The biaxial strain in the (100) plane is to be found at which TaW (Cmme) has a volume per atom of 16.74 Å³, within 0.02 Å³. Calculations are done with PBEsol in GPAW 26.7.0. Only the settings -1, -0.5, 0, +0.5 and +1 % can be used for runs.

At 0 %, the first result is 16.57 Å³.

So far the result is too low. It is known that stretching a crystal usually gives it more volume. The next setting was therefore +0.5 %, which gave 16.65 Å³.

A linear estimate from the last two runs puts the target near +1.06 %. The closest setting available is +1 %, which gives 16.74 Å³.

The target of 16.74 Å³ is met within the tolerance. The search is complete after three runs.